# A worked example: the strain normal to the plane of YPtSb (half-Heusler) as a function of the biaxial strain in the (001) plane

Suppose we need the strain normal to the plane of YPtSb (half-Heusler) to be −0.800 %, to within 0.200 %. At which biaxial strain in the (001) plane does that happen? Calculations with r2SCAN+SOC in the unnamed code can tell us. You cannot pick any value you like here. Runs are possible at -2, -1, +1 and +2 %, and at no other settings.

To begin, a run at +2 % yields −1.507 %. So far the value is too low. Since a crystal that is stretched in a plane usually gets thinner across it, the next setting should lie on the side this points to, so we try +1 %. It gives −0.783 %. This result is close enough to the target of −0.800 %, and the search stops here after two runs. To hit −0.800 % exactly, interpolation between the runs points to a setting of about +1.02 %.